Calculations with PBE in VASP are used to find the pressure at which the minimum direct gap of ZrWO5 (Pmm2) comes to 1.16 eV, within 0.05 eV. Calculations can be run only at the settings 0, 5, 10 and 20 GPa, so the answer has to be taken from among these values.

At 0 GPa, the first run yields 1.88 eV. The first run used a setting at one end of the available range, and its result was too high. Only settings on one side of it remain, so the next run uses 10 GPa, which gives 1.06 eV. The runs at 0 GPa and 10 GPa bracket the target. The next run, at 5 GPa, gives 1.29 eV. Between 5 GPa and 10 GPa, two neighbouring settings, the result passes the target of 1.16 eV, yet neither run lands within the tolerance. The best available setting is 10 GPa, which gives 1.06 eV. Joining the two results with a straight line suggests about 7.8 GPa.